The aim is to find, among 15 crystals that contain ruthenium, one whose density of states near the Fermi level equals 0.633 states/eV per atom within 0.040 states/eV per atom. Candidates are calculated one at a time with WC, using FLEUR MaX-R8.1. Prior to these calculations, the structures were relaxed with r2SCAN. The candidates and their known mean atomic mass are as follows.

| candidate | structure | mean atomic mass (u) |
|---|---|---|
| NbAlRhRu | P4mm | 80.97 |
| GaRu3 | I4/mmm | 93.23 |
| AlCuRuW | Pmmm | 93.86 |
| TiCuRuW | P4mm | 99.08 |
| NbRu3Si2 | P4/mmm | 75.38 |
| PtRu3 | Cu3Au type | 124.57 |
| RhRu2 | Cmcm | 101.68 |
| TiNbAl2Ru4 | P4/mmm | 74.88 |
| Co5RuW2 | Amm2 | 95.43 |
| Sc3Al3Ga2Ru | P-62m | 50.70 |
| Al3NiRu2 | Cmmm | 56.96 |
| Ru2Mo | C2/m | 99.36 |
| NiRu2 | P4/nmm | 86.94 |
| Ru8W | I4/mmm | 110.27 |
| Al3PtRu2 | Cmmm | 79.69 |

Earlier results for crystals that contain ruthenium link a higher mean atomic mass to a higher density of states near the Fermi level in most cases, and the candidates are chosen accordingly.

We start with Al3PtRu2, which gives 0.268 states/eV per atom. This is below the target, so a crystal with a higher mean atomic mass is next: Ru2Mo, with 99.36 u. It gives 0.840 states/eV per atom. Linear estimation from the last two results points to a mean atomic mass of about 92.24 u. We take GaRu3, whose mean atomic mass of 93.23 u is the closest available, and obtain 1.179 states/eV per atom. The result for GaRu3 does not follow the expected trend and moves away from the target. The mean atomic mass is therefore not the sole influence, and further candidates are calculated. Being above the target, the result calls for a lower mean atomic mass. The next candidate, NbAlRhRu at 80.97 u, gives 0.650 states/eV per atom. The search is thus complete after four runs, with this crystal as the result.